The question is at which biaxial strain in the (010) plane the volume per atom of BN (Fmm2) reaches 9.28 Å³, within 0.02 Å³, and GFN1-xTB calculations in tblite are used to find it. Only -1, -0.5, 0, +0.5 and +1 % are available as settings for the runs.

At -0.5 %, the first result is 9.20 Å³.

At this point the result is too low. We know that stretching a crystal usually gives it more volume, so the search moves to 0 %, and that run gives 9.29 Å³. That meets the target within the tolerance, so we can stop here.